Question: which of the 14 crystals of space group Cm that contain sulfur reaches a maximum zone-centre phonon frequency without LO shift of 226.5 cm⁻¹, within 4.0 cm⁻¹? It is answered by calculating one candidate at a time with PET-OMAD-S in UPET. Known in advance is the mean atomic mass of every candidate:

\begin{tabular}{lr}
\hline
candidate & mean atomic mass (u) \\
\hline
Cu2HgGeTeSeS2 & 84 \\
Sn4Se3S5 & 73 \\
Zn2Cd3Se2S3 & 72 \\
Ga4Te2SeS & 81 \\
Ge3TeSeS & 76 \\
Al4Te2SeS & 59 \\
Zn2Cd2Te3S & 96 \\
BiSb3Te4S2 & 115 \\
Zn4TeSe2S & 72 \\
Bi2Sb2Te3S3 & 114 \\
Cu2HgPbSeS3 & 89 \\
ZnHgS2 & 83 \\
In4Te2SeS & 103 \\
Zn2Cd3Se3S2 & 77 \\
\hline
\end{tabular}

Among crystals of space group Cm that contain sulfur, a higher mean atomic mass has mostly gone with a lower maximum zone-centre phonon frequency without LO shift in earlier results, so the search uses this as a guide.

1. The search begins with Sn4Se3S5, which gives 302.3 cm⁻¹.
2. Since the value is too high, the search moves to a higher mean atomic mass. The choice is Zn2Cd2Te3S (96 u), which gives 263.6 cm⁻¹.
3. Too high. Next is In4Te2SeS, chosen for its higher mean atomic mass of 103 u, and it gives 283.6 cm⁻¹.
4. With In4Te2SeS, the result moved away from the target, which the rule of thumb did not predict. Mean atomic mass is not everything, and the search continues. Since the value is too high, the search moves to a higher mean atomic mass. The choice is BiSb3Te4S2 (115 u), which gives 230.1 cm⁻¹.

Match found. The search is complete after four runs.